The Fermi velocity of ZnPt (P4/mmm) should come to 11.658 ×10⁵ m/s, within 0.030 ×10⁵ m/s. I searched for the pressure that does this, using MS2 in GPAW. I didn't relax the structures with the method used here. They had been relaxed with PBE beforehand. The calculations can only be done at 0, 3, 6, 9 and 12 GPa, so those are the values to pick from.

The starting point was 0 GPa, which gave 11.408 ×10⁵ m/s. Since the first setting sits at the edge of the range and fell short, only one direction is open. I ran 3 GPa next. The result is 11.547 ×10⁵ m/s. A straight line through the last two runs reaches the target at about 5.4 GPa. The nearest available setting is 6 GPa. It gave 11.676 ×10⁵ m/s. This lies within the tolerance of the target. The search took three runs.